### The mean nearest-neighbour distance of crystals of three elements and a search for a target value

There are 14 crystals of three elements to choose from. The aim is a mean nearest-neighbour distance of 2.6608 Å, within 0.0300 Å. Candidates are calculated one after the other with PBE in GPAW.

For every candidate, the mean atomic mass is known beforehand. The following table gives it.

```
candidate     structure  mean atomic mass (u)
TaNbC2             Imma                  74.5
MgPtSb     half-Heusler                 113.7
TiAgRu2         Heusler                  89.5
Y2InSn5          I4/mmm                 110.8
MnRh2Si         Heusler                  72.2
BiSbS3               C2                  85.4
InAlN2             P3m1                  42.5
Cs2NiF6           Fm-3m                  48.7
TiAl4C4           P-3m1                  22.6
ZnPbS2           I4/mcm                  84.2
KAgO             I4/mmm                  54.3
SrMgCl4            R-3m                  42.3
Ta2AsP               Pc                 116.9
CuPdSn8            C222                 112.0
```

Within crystals of three elements, crystals with a higher mean atomic mass mostly show a larger mean nearest-neighbour distance. This comes from earlier results. It guides which candidate we try. Cs2NiF6 is the first candidate. It gives a mean nearest-neighbour distance of 2.1324 Å. This result is too low. A crystal with a higher mean atomic mass is tried next. That is TiAgRu2, with a mean atomic mass of 89.5 u. It gives 2.6994 Å. The last two results define a straight line. That line reaches the target at a mean atomic mass of about 86.7 u. Of the candidates left, BiSbS3 is nearest (85.4 u). It yields 2.5375 Å. This search did not find a suitable crystal. For the target of 2.6608 Å, the wanted mean atomic mass should lie between 85.4 u and 89.5 u. This range follows from the results so far and from the rule used in the search. No candidate still to be tried falls in it. The closest result in three runs was 2.6994 Å, found for TiAgRu2.